Our goal is a mean nearest-neighbour distance of 3.041 Å for Bi2Te2Se (R-3m), within 0.001 Å, and the setting we can change is the strain along [1-100] under uniaxial stress. We find it by running r2SCAN+D3(BJ) calculations in the unnamed plane-wave code. It helps to know from the start that runs are possible only at -1.5, -0.75, 0, +0.75 and +1.5 % and at no setting in between.

To start, we run the calculation at 0 %. It gives 3.051 Å.

The value so far is too high. We know that stretching a crystal usually moves its atoms apart, so the next setting should lie on the side this points to. We try -1.5 %, which gives 3.041 Å. That result lies within the tolerance, and we can stop here. The search took two runs.